Searching crystals that contain phosphorus for a target maximum zone-centre phonon frequency without LO shift

Which of 10 crystals that contain phosphorus has a maximum zone-centre phonon frequency without LO shift of 635.7 cm⁻¹, within 10.0 cm⁻¹? We calculate the maximum zone-centre phonon frequency without LO shift one candidate at a time with PBEsol in VASP. The table below lists the mean nearest-neighbour distance for each candidate, taken from earlier calculations.

| candidate | mean nearest-neighbour distance (Å) |
|---|---|
| InB4Sb4P (I-4) | 2.1892 |
| In4Sb3P (P-4m2) | 2.7328 |
| AlGa2In3P6 (P31m) | 2.4065 |
| InP (P4_2/mnm) | 2.5266 |
| Al3B2As3P2 (Imm2) | 2.2219 |
| Ga4SbAsP2 (R3m) | 2.4046 |
| HgP2 (P6_3/mmc) | 2.5729 |
| LaP (rock salt) | 2.9879 |
| GaInAsP (Pmm2) | 2.4496 |
| CuGeP2 (I-42d) | 2.2603 |

For crystals that contain phosphorus, earlier calculations suggest that the mean nearest-neighbour distance and the maximum zone-centre phonon frequency without LO shift tend to move in opposite directions: a larger mean nearest-neighbour distance mostly means a lower maximum zone-centre phonon frequency without LO shift. That guides which candidate to try. Our first calculation is for HgP2 and gives 531.6 cm⁻¹. Below the target. AlGa2In3P6 has a smaller mean nearest-neighbour distance, 2.4065 Å, and gives 409.4 cm⁻¹. The result for AlGa2In3P6 moved away from the target, against the rule of thumb, so the mean nearest-neighbour distance is clearly not all that counts. We carry on with the search. The next candidate, Al3B2As3P2, was chosen for its smaller mean nearest-neighbour distance of 2.2219 Å, because the previous value was too low. It gave 629.1 cm⁻¹. That matches the target of 635.7 cm⁻¹, and the search ends after three runs.